Searching crystals of space group Immm for a chosen longitudinal speed of sound

The search ran over 16 crystals of space group Immm, looking for a longitudinal speed of sound of 4.21 km/s within 0.10 km/s. Candidates were calculated one after another with PBEsol in the unnamed code.

Here is the mean nearest-neighbour distance for each candidate, as known from earlier calculations.

| candidate | mean nearest-neighbour distance (Å) |
|---|---|
| Sn3PbSeS3 | 2.90 |
| Hf3CN2 | 2.26 |
| AlIn2Fe3Co6 | 2.45 |
| Hf3TiO8 | 2.01 |
| KNa2Cl3 | 2.82 |
| Sr2CuO3 | 2.12 |
| Y2AlN3 | 2.23 |
| Mn3Fe6Si2Ge | 2.38 |
| SrCa2O3 | 2.32 |
| Li2FeO2 | 1.92 |
| Zr2HfN3 | 2.25 |
| VPd2 | 2.66 |
| Nb2CuSi2 | 2.44 |
| Ir3WO8 | 1.96 |
| Mg2SnSe3 | 2.75 |
| InAs | 2.82 |

For crystals of space group Immm, earlier results suggested that when the mean nearest-neighbour distance was larger, the longitudinal speed of sound was mostly lower. That steered the choice.

The first candidate was Y2AlN3, and its longitudinal speed of sound came out as 7.59 km/s. Since the result was above the target, we moved to a larger mean nearest-neighbour distance and took Sn3PbSeS3 (2.90 Å), which gave 4.06 km/s. Since the result was below the target, we moved to a smaller mean nearest-neighbour distance and took KNa2Cl3 (2.82 Å), which gave 4.27 km/s. KNa2Cl3 met the target with 4.27 km/s, after three runs.